A longitudinal speed of sound of 7.469 km/s, to within 0.200 km/s, is sought among 13 crystals with the cubic perovskite structure. Each candidate in turn is calculated with LDA in CP2K.

The search is guided by the mean atomic mass, known for all candidates and given below.

```
candidate  mean atomic mass (u)
YAlO3                        33
CsCdCl3                      70
RbCdBr3                      88
LaAlO3                       43
TlBiO3                       92
RbBiO3                       68
AlInO3                       38
CsBiO3                       78
YTiO3                        37
PbTiO3                       61
RbAsO3                       42
KBiO3                        59
AlGaO3                       29
```

Earlier results for crystals with the cubic perovskite structure show that those with a higher mean atomic mass mostly have a lower longitudinal speed of sound. This trend, which holds for crystals with the cubic perovskite structure, guides the choice of candidates.

For RbCdBr3, the first candidate, the longitudinal speed of sound comes out at 3.357 km/s. This is too low, so the next candidate has a lower mean atomic mass: YTiO3, with 37 u. It gives 7.606 km/s. The search therefore ends here, after two runs, with this crystal as the answer.